Calculations with PBE+D3(BJ) in VASP are used to find the share of In replaced by Al at which the band gap of Ga3InSe4 (P3m1) comes to 1.15 eV, within 0.02 eV. The available runs cover 0, 33.3, 66.7 and 100 % and nothing in between.

We start at 33.3 % and obtain 0.82 eV.

The result lies below the target, and one run cannot tell whether to raise or lower the setting. A second run at 66.7 % probes this and gives 0.98 eV.

The direction was right, but the step was too short. A run at 100 %, further along, yields 1.14 eV.

The value meets the target of 1.15 eV within the tolerance. The search is complete after three runs.

The table below lists every run described above, in the order in which it was made.

| share replaced (%) | band gap (eV) |
|---|---|
| 33.3 | 0.82 |
| 66.7 | 0.98 |
| 100 | 1.14 |